# A target maximum zone-centre phonon frequency without LO shift among crystals that contain tin

The target is a maximum zone-centre phonon frequency without LO shift of 393.54 cm⁻¹, with a tolerance of 20.00 cm⁻¹, and the candidates are 11 crystals that contain tin. Their maximum zone-centre phonon frequency without LO shift is calculated one by one with MACE-MPA-0 in MACE 0.3.16. The table below lists the candidates together with their mean atomic mass, which is already known.

| candidate | structure | mean atomic mass (u) |
|---|---|---|
| Sr2ZrSnO6 | C2/m | 48 |
| CuSnAs2 | I-42d | 83 |
| Zr2HfSnO8 | Pmm2 | 51 |
| Si3GeSn2 | F222 | 66 |
| MnCdSn2O6 | R3 | 50 |
| MgSnS2 | P4/mmm | 52 |
| SnPTe3 | P2_1/c | 106 |
| SrSnO3 | I4/mcm | 51 |
| CsSnI2Cl | P4/mmm | 108 |
| NiAg11Sn3Sb | Pm | 108 |
| Ru4Si3Sn | R3 | 76 |

Earlier results for crystals that contain tin indicate that a higher mean atomic mass mostly goes together with a lower maximum zone-centre phonon frequency without LO shift. The choice of candidates was based on this.

The first candidate is CuSnAs2, and its maximum zone-centre phonon frequency without LO shift comes out as 228.25 cm⁻¹. This is too low, so a crystal with a lower mean atomic mass is tried next: Ru4Si3Sn, whose mean atomic mass is 76 u. It gives 390.96 cm⁻¹. The result agrees with the target of 393.54 cm⁻¹ within the tolerance, and the search among the crystals ends here.